Selection by band gap within crystals that contain bromine

A search was undertaken among 9 crystals that contain bromine for a band gap of 1.0 eV, within 0.2 eV. Candidates are treated individually, with HSE03 in VASP. Prior to these calculations, the crystal structures had been relaxed with r2SCAN. The search can draw on the mean atomic mass, which is known for each candidate and listed below.

```
candidate    structure  mean atomic mass (u)
VCuBr2F           P2/m                  58.7
ScBr3        ReO3 type                  71.2
Na3ScBr4F2      I4/mmm                  47.2
AuBr         rock salt                 138.4
CsCu2Br3          Cmcm                  83.3
LiBr         rock salt                  43.4
AgBr         rock salt                  93.9
NaBr         rock salt                  51.4
Cs2SnI4BrCl       I4mm                 111.9
```

Among crystals that contain bromine, earlier results indicate that a higher mean atomic mass mostly goes with a smaller band gap. The selection of candidates is guided accordingly.

The search started from Na3ScBr4F2, for which the calculated band gap is 4.7 eV. The result lies above the target. Accordingly, Cs2SnI4BrCl was selected, whose mean atomic mass of 111.9 u is higher. Its calculation yielded 1.1 eV. The result matches the target of 1.0 eV, so this is the crystal that was looked for.